This section describes a search among 11 single layers for a maximum atomic spin moment of 1.02 μB (tolerance 0.06 μB). Candidates were calculated sequentially with revPBE in GPAW 26.7.0. The crystal structures had previously been relaxed with PBE. For reference, the values of density of states near the Fermi level obtained in earlier calculations are summarised below for all candidates.

\begin{tabular}{lr}
\hline
candidate & DOS within 0.2 eV of the Fermi level (states/eV per atom) \\
\hline
VSnSe3S & 0.46 \\
V2SbPSe6 & 0.78 \\
Hf2VS6 & 0.49 \\
VSn2S6 & 0.36 \\
VMo2S6 & 0.33 \\
Fe2SbPSe6 & 0.80 \\
VWSe2S2 & 0.41 \\
CoCuTeSe & 0.86 \\
CoNiTeSe & 0.94 \\
V2WS6 & 0.48 \\
Ti2ReSn2Se10 & 0.53 \\
\hline
\end{tabular}

For single layers, earlier calculations indicate that the maximum atomic spin moment is mostly larger where the density of states near the Fermi level is higher. This relation informed the order in which candidates were examined.

We began with VSnSe3S, obtaining a maximum atomic spin moment of 0.92 μB. The result is under the target, so we moved to Hf2VS6, a crystal with a higher density of states near the Fermi level (0.49 states/eV per atom). Its value is 1.05 μB. The target of 1.02 μB is met by Hf2VS6, at 1.05 μB, after two runs in total.